Which of 9 crystals that contain oxygen has a density of states near the Fermi level of 0.30 states/eV per atom, within 0.02 states/eV per atom, is determined by calculating the density of states near the Fermi level of one candidate at a time with PBE in Elk. The crystal structures had been relaxed beforehand with PBEsol. Known values of the mean atomic mass are available for all candidates and are given in the following table.

\begin{tabular}{lr}
\hline
candidate & mean atomic mass (u) \\
\hline
Zr2NbO6 (I4/mmm) & 41.26 \\
CuO (wurtzite) & 39.77 \\
NiO (rock salt) & 37.35 \\
InCd2PO2 (I4/mmm) & 67.10 \\
Mn2CoO3 (P-3m1) & 36.13 \\
Sn2O (CdI2 type) & 84.47 \\
NbPbO3 (cubic perovskite) & 69.62 \\
ZnCuO2 (P3m1) & 40.23 \\
WO2 (P4\_2/mnm) & 71.95 \\
\hline
\end{tabular}

Earlier results show that for crystals that contain oxygen the density of states near the Fermi level is mostly lower when the mean atomic mass is higher. The choice of candidates follows this trend. For the first candidate, NiO, the density of states near the Fermi level comes out as 0.66 states/eV per atom. Since the value exceeds the target, the search moves to a higher mean atomic mass and takes InCd2PO2 (67.10 u). Its result is 0.11 states/eV per atom. Since the value falls short of the target, the search moves to a lower mean atomic mass and takes Zr2NbO6 (41.26 u). Its result is 0.52 states/eV per atom. The search ends without a match. Given the results so far and the rule that guided the search, the wanted crystal should have a mean atomic mass between 41.26 u and 67.10 u, yet none of the untried candidates falls in that interval. The closest result was that of InCd2PO2, at 0.11 states/eV per atom.